### Which biaxial strain in the (001) plane gives SnC (zinc blende) the wanted volume per atom

Finding the biaxial strain in the (001) plane at which the volume per atom of SnC (zinc blende) is 16.383 Å³, within 0.030 Å³, took several PET-MAD-S 1.6+D3(BJ) calculations in UPET, which I describe below. The settings open to us are -1.5, 0, +1.5 and +3 %, and no other values can be run.

To begin with I tried 0 %, which gave 15.942 Å³. The value so far was too low, and since stretching a crystal usually gives it more volume, the next setting had to lie on the side that corrects this. I chose +3 %, which gave 16.389 Å³. Since this lies within the tolerance, the search was complete after two runs.